## WMo3S8 (Pmm2): band gap controlled by pressure

The question is which pressure gives WMo3S8 (Pmm2) a band gap of 1.073 eV, allowing 0.010 eV. It is settled by HSE06@PBE calculations in GPAW 26.7.0. The geometries used here come from an earlier relaxation with PBE+D3(BJ). Of all possible settings, only 0, 1.5, 3 and 4.5 GPa are covered by calculations.

The search begins at 0 GPa, with a result of 1.272 eV. Too high a value at the very first setting, which lies at one end of the range, leaves settings on one side only. Of these, 1.5 GPa is tried next and gives 1.159 eV. Drawing a straight line through the two latest results puts the target near 2.6 GPa. At 3 GPa, the nearest setting, the result is 1.069 eV. That result meets the target of 1.073 eV within the tolerance, so no further runs are needed.